Selection among crystals that contain zinc of a crystal with a prescribed mean nearest-neighbour distance

The aim is to identify, among 12 crystals that contain zinc, one with a mean nearest-neighbour distance of 2.3076 Å within 0.0300 Å. The candidates are calculated one after the other with PBEsol in the unnamed code. The mean atomic mass of each candidate is already known and is listed in the table below.

| candidate | mean atomic mass (u) |
|---|---|
| Zn3HgS4 (P3m1) | 65.6 |
| ZnSnSbP (Cc) | 84.2 |
| ZnSe (P6_3mc) | 72.2 |
| ZnO (P6_3mc) | 40.7 |
| CaZnC2O6 (R-3) | 22.5 |
| ZnS (wurtzite) | 48.7 |
| ZnSe (NiAs type) | 72.2 |
| ZnCuAgSnS4 (I-4) | 60.5 |
| Zn2Si2Sb3As (C2) | 78.4 |
| ZnCd2O3 (Cmc2_1) | 56.4 |
| EuZn2Sb2 (P-3m1) | 105.2 |
| ZnSnSb2 (I-42d) | 106.9 |

The selection makes use of the observation, from earlier results for crystals that contain zinc, that a higher mean atomic mass is mostly accompanied by a larger mean nearest-neighbour distance.

1. The first candidate is ZnSe (P6_3mc), for which a mean nearest-neighbour distance of 2.4391 Å is obtained.
2. A crystal with a lower mean atomic mass is needed because the last value is too high. The choice falls on Zn3HgS4 (mean atomic mass 65.6 u), which gives 2.3398 Å.
3. A linear estimate from the last two results puts the target at a mean atomic mass of about 63.5 u. The closest remaining candidate is ZnCuAgSnS4 (60.5 u), for which 2.3237 Å is obtained.

With this, the crystal that was sought has been found.